Finding the pressure that gives AlRh (CsCl type) the wanted mean nearest-neighbour distance

At which pressure does the mean nearest-neighbour distance of AlRh (CsCl type) reach 2.5557 Å, within 0.0020 Å? To answer this, we ran PBEsol calculations in VASP. Runs exist for 0, 1.5, 3 and 6 GPa and for no other settings.

The first run, at 0 GPa, gives 2.5739 Å. So far the result is too high. We know that pressure usually brings the atoms closer together, so the search moves to 1.5 GPa. That run gives 2.5680 Å. Going by a straight line through the last two runs, the target should be at about 4.6 GPa. Running at the nearest setting, 6 GPa, gives 2.5512 Å. Since the target falls between the values at 1.5 GPa and 6 GPa, we try 3 GPa, which lies between the two, and get 2.5623 Å. The results for 3 GPa and 6 GPa bracket the target of 2.5557 Å, and there is no setting between them. Neither is within the tolerance, so the search stops without a match. The nearest result is 2.5512 Å, from 6 GPa. Connecting the two results by a straight line, the target is met at about 4.8 GPa.

For reference, this is the full set of runs, in the order in which we made them.

| pressure (GPa) | mean nearest-neighbour distance (Å) |
|---|---|
| 0 | 2.5739 |
| 1.5 | 2.5680 |
| 6 | 2.5512 |
| 3 | 2.5623 |